**Selection among crystals of space group Cm by effective hole mass**

Candidates are calculated one after another until one has an effective hole mass of 1.3 mₑ, within 0.1 mₑ. The pool holds 10 crystals of space group Cm. The method is r2SCAN in GPAW 26.7.0. The crystal structures had been relaxed beforehand with PBEsol.

The table below lists one value per candidate. That value is the minimum direct gap, taken from earlier calculations.

| candidate | minimum direct gap (eV) |
|---|---|
| Al4AsP3 | 2.1 |
| Al2Ga4AsP5 | 1.8 |
| Ga6SbAs2P3 | 0.7 |
| Ga2InP3 | 1.5 |
| TlGeI2Br | 1.0 |
| Al7SbAs2P4 | 1.0 |
| LuGa3O6 | 2.9 |
| In4AsP3 | 0.8 |
| NaLuC4 | 3.3 |
| Al2PN | 1.0 |

Earlier results for crystals of space group Cm show a trend. Those with a larger minimum direct gap mostly have a larger effective hole mass. This guides the choice of candidate.

Candidate one is In4AsP3. The calculated value is 0.1 mₑ.

The value is too low. The search moves to a larger minimum direct gap. For Al2Ga4AsP5, with 1.8 eV, the result is 0.3 mₑ.

A result that is too low calls for a larger minimum direct gap. The candidate LuGa3O6 has 2.9 eV. It yields 1.3 mₑ.

With this result the search is complete after three runs. This crystal is the answer.